Goal: a density of 2.656 g/cm³, to within 0.300 g/cm³. The candidates are 13 crystals that contain carbon. PET-MAD-S 1.6 calculations in UPET 0.3.1 are run for one at a time. Known beforehand is the mean atomic mass of each candidate:

| candidate | structure | mean atomic mass (u) |
|---|---|---|
| TaNb2C3 | Immm | 67.1 |
| TiWGeC | R3m | 79.1 |
| Si3C | Fmm2 | 24.1 |
| HfTi5C3N3 | Cm | 41.3 |
| Ga5In3C6 | Pm | 54.7 |
| ZrTa2Mo3C6 | P2/m | 67.8 |
| SnC | P6_3mc | 65.4 |
| HfC | P6_3/mmc | 95.3 |
| Fe3RuC4 | R3 | 39.6 |
| TaSi8SnC10 | R3m | 32.2 |
| Si5Ge2C3 | I-4m2 | 32.2 |
| Ti2C | Fd-3m | 35.9 |
| Hf2CS | P6_3/mmc | 100.3 |

Earlier results for crystals that contain carbon show a trend. Those with a higher mean atomic mass mostly have a higher density. This guides the choice.

We start with Hf2CS. The result is 11.206 g/cm³. The value is above the target. Next is Si3C, with a lower mean atomic mass of 24.1 u. It gives 2.627 g/cm³. The result matches 2.656 g/cm³ within the tolerance. The search among the crystals stops here.